Setting the volume per atom of ErNbO4 (I-4m2) by adjusting the biaxial strain in the (001) plane

Question: at which biaxial strain in the (001) plane does the volume per atom of ErNbO4 (I-4m2) reach 14.72 Å³, within 0.03 Å³? Calculations with PBEsol in the unnamed code answer it. Settings are limited to 0, +1.5, +3 and +4.5 %.

A first run at 0 % yields 14.36 Å³. The value so far is too low. Since stretching a crystal usually gives it more volume, the next run uses +1.5 %, which gives 14.53 Å³.

Drawing a straight line through the last two results puts the target near +3.2 %. The closest available setting is +3 %, which gives 14.72 Å³. That is close enough to the target of 14.72 Å³, and the search stops after three runs.

Below are all runs from this page, in the order they were made.

| strain (%) | volume per atom (Å³) |
|---|---|
| 0 | 14.36 |
| 1.5 | 14.53 |
| 3 | 14.72 |